### Dependence of the lattice parameter b of Ti2WMoSi4 (Pmm2) on share of Si replaced by Sb

At which share of Si replaced by Sb does the lattice parameter b of Ti2WMoSi4 (Pmm2) come to 7.893 Å, within 0.009 Å? We answer this with PBE calculations in VASP. Calculations are available only at 0, 6.25, 12.5 and 25 %.

A first run at 25 % returns 7.702 Å. Starting from an extreme setting, the first run fell short of the target. With one side of the range excluded, 6.25 % was chosen next and gave 7.855 Å. From the last two runs, a linear estimate puts the target at about 1.6 %. The closest available setting is 0 %, which gives 7.890 Å. With this, the search for 7.893 Å is complete after three runs.